# Target density of states near the Fermi level in crystals of space group P2_1/m

Using PBEsol in Quantum ESPRESSO, the density of states near the Fermi level is calculated for candidates from 12 crystals of space group P2_1/m in turn until one lies within 0.040 states/eV per atom of 0.447 states/eV per atom.

For each candidate, the mean nearest-neighbour distance from earlier calculations is given below.

| candidate | mean nearest-neighbour distance (Å) |
|---|---|
| Mo2SbS2 | 2.44 |
| WMo | 2.71 |
| ZrTaSi2 | 2.54 |
| TaNb | 2.82 |
| TiW | 2.69 |
| RuMo3 | 2.64 |
| PtIrSiGe | 2.42 |
| NbW | 2.75 |
| PdPtGe2 | 2.49 |
| Pd2SiGe | 2.45 |
| ScVB2 | 2.06 |
| HfNb | 2.83 |

Earlier results for crystals of space group P2_1/m show that those with a larger mean nearest-neighbour distance mostly have a higher density of states near the Fermi level. This guides the choice of the next candidate.

The first calculation, for NbW, yields a density of states near the Fermi level of 0.622 states/eV per atom. To bring the value down, RuMo3 is calculated next, with a smaller mean nearest-neighbour distance of 2.64 Å. It yields 0.925 states/eV per atom. Contrary to the expected trend, RuMo3 moved the value away from the target. The mean nearest-neighbour distance is therefore not the only factor, and the search goes on. Since the value is above the target, a crystal with a smaller mean nearest-neighbour distance is chosen next. This is PtIrSiGe (2.42 Å), which gives 0.152 states/eV per atom. Fitting a straight line to the last two points gives a target mean nearest-neighbour distance near 2.50 Å. PdPtGe2, with 2.49 Å, is the nearest candidate left and gives 0.261 states/eV per atom. On a linear estimate, the target corresponds to a mean nearest-neighbour distance of about 2.61 Å. Among the candidates not yet tried, ZrTaSi2 is closest with 2.54 Å. Its result is 0.458 states/eV per atom. With this result the target of 0.447 states/eV per atom is met, and the search stops after five runs.